We want the Fermi velocity of AuPt (WC type) to come to 7.83 ×10⁵ m/s, give or take 0.02 ×10⁵ m/s, and we look for the strain along [0001] under uniaxial stress that does this. Each run is an r2SCAN calculation in GPAW 26.7.0. Keep in mind that runs are possible only at -1, -0.5, 0, +0.5 and +1 %.

The first run, at −0.5 %, gives 7.72 ×10⁵ m/s.

We are below the target and need a second point to find the direction. At 0 % the result is 7.83 ×10⁵ m/s.

That is within the tolerance, and the search ends here.